The aim is to find which of 12 crystals that contain oxygen has a transverse speed of sound of 1.363 km/s, within 0.100 km/s. The transverse speed of sound is calculated for one candidate at a time with MACE-MPA-0+D3(BJ) in MACE. From earlier calculations, the volume per atom of each candidate is known. The values are given in the following table.

```
candidate   structure  volume per atom (Å³)
SiGeSn2O8        Cmmm                10.475
Na2BiSbO6          R3                13.636
BaCaZr2O6       Fm-3m                14.681
Ti2N2O         Cmc2_1                15.989
BaSrZrPdO6      F-43m                13.682
Cs2HgS2O6        R-3m                18.687
HfTiAl4O10       Amm2                10.671
Mg4TiSnO8        P2/m                10.807
Sr2HfPbO6        P4/m                14.334
Cs3AgO       P6_3/mmc                37.833
LaNbSi2O8       I-4m2                12.031
HfSiGeSnO8         Pm                10.527
```

The choice was guided by earlier results for crystals that contain oxygen, in which a larger volume per atom mostly comes with a lower transverse speed of sound.

1. For the first candidate, BaCaZr2O6, the result is 4.116 km/s.
2. The result is too high, so a crystal with a larger volume per atom is chosen next: Cs3AgO, with 37.833 Å³. It gives 1.408 km/s.

This is the crystal being searched for, and the search ends after two runs.